Calculations with optB88-vdW in SIESTA are used to determine the biaxial strain in the (001) plane at which the minimum direct gap of Si3Sn (P-4m2) comes to 0.587 eV, within a tolerance of 0.005 eV. In answering it, we can draw only on calculations at -0.75, 0, +0.75 and +1.5 %, the settings at which runs are possible.

We begin at 0 %, where the calculation yields 0.559 eV.

This is too low, and a single run does not tell us which way to move, so a second run is made at +1.5 %. It gives 0.493 eV.

Drawing a straight line through the two latest results, we expect the target near -0.64 %. We therefore run at -0.75 %, the closest setting available, and obtain 0.590 eV.

With this result inside the tolerance, the search stops, having taken three runs in total.